Among 14 films with (10-10) faces, the one with a surface energy of 2.031 J/m² is to be found, to within 0.100 J/m². The candidates are calculated one at a time in VASP with PBE. From earlier calculations, the mean nearest-neighbour distance is already available for every candidate. These values are shown below.

```
candidate       crystal structure    film  mean nearest-neighbour distance (Å)
Ta2N(10-10)             CdI2 type   5.4 Å                               2.0994
InP(10-10)               wurtzite  14.5 Å                               2.5465
Co2Pd(10-10)             P6_3/mmc   7.2 Å                               2.4154
Ta2NbC3(10-10)              P-3m1   5.5 Å                               2.0488
ZnSe(10-10)              wurtzite  10.5 Å                               2.4287
AuPdSn2(10-10)              P-3m1  14.6 Å                               2.7557
Mg5Ge(10-10)                  R32   6.3 Å                               2.8137
Al2InN3(10-10)              P-3m1  13.1 Å                               1.9881
AlN(10-10)               wurtzite   5.4 Å                               1.8005
FeGe(10-10)                P6/mmm  10.0 Å                               2.4303
Na2LiF3(10-10)              P-3m1  11.0 Å                               2.0505
ZnS(10-10)                 P6_3mc  11.1 Å                               2.2687
CuRhO2(10-10)                R-3m   5.4 Å                               1.8639
BN(10-10)                wurtzite  11.1 Å                               1.5156
```

From earlier results it is known that, for films with (10-10) faces, the surface energy is mostly lower when the mean nearest-neighbour distance is larger. This rule, which is limited to films with (10-10) faces, is followed here.

To begin with, the surface energy of ZnSe(10-10) is calculated. It is 0.275 J/m². The value is too low. The next candidate is therefore AlN(10-10), whose mean nearest-neighbour distance of 1.8005 Å is smaller, and 1.970 J/m² is found for it. The target, 2.031 J/m², is met within the tolerance, so the search ends with this crystal after two runs.